**A target minimum direct gap among crystals that contain gallium**

Here the target is a minimum direct gap of 1.589 eV, within 0.200 eV. There are 14 crystals that contain gallium to choose from. We work through them one at a time with HSE03 in VASP. Before these calculations, each crystal structure had been relaxed with PBEsol. The mean atomic mass of each candidate is known in advance. Here it is.

| candidate | mean atomic mass (u) |
|---|---|
| YAl2GaN4 (P3m1) | 34 |
| Lu2AlGaO6 (R3) | 54 |
| GaAlAs2 (P3m1) | 62 |
| GaInAs2 (P3m1) | 84 |
| GaInAsP (Pmm2) | 73 |
| GaAlP2 (P3m1) | 40 |
| Ga2InSb3 (I-4m2) | 103 |
| Ga2CdS4 (I-4) | 54 |
| GaAsO4 (P3_121) | 35 |
| Al3Ga2Sb2As3 (R3m) | 69 |
| MgTiGaIr (F-43m) | 84 |
| Ga3AlN4 (R-3m) | 37 |
| Al4GaP5 (R3m) | 33 |
| YAl2GaN4 (Pmmm) | 34 |

Earlier work on crystals that contain gallium helps here. In those crystals, the minimum direct gap mostly falls as the mean atomic mass rises. So we pick candidates accordingly.

Our first choice is Ga2InSb3. The calculation gives 0.446 eV. The result is below the target. We move to GaInAs2, with a lower mean atomic mass of 84 u. Its result is 0.282 eV. This goes the wrong way. GaInAs2 breaks the rule of thumb, which shows that the mean atomic mass alone does not decide. The search continues. A lower mean atomic mass should bring the value up. So we try Al3Ga2Sb2As3, at 69 u. The result is 0.379 eV. The value falls short. We choose Ga2CdS4 next, since its mean atomic mass, 54 u, is lower. It gives 3.183 eV. The last two results, joined by a straight line, point to a mean atomic mass of roughly 63 u. Next: GaAlAs2 (62 u), result 1.408 eV. That is the crystal we wanted. It took five runs.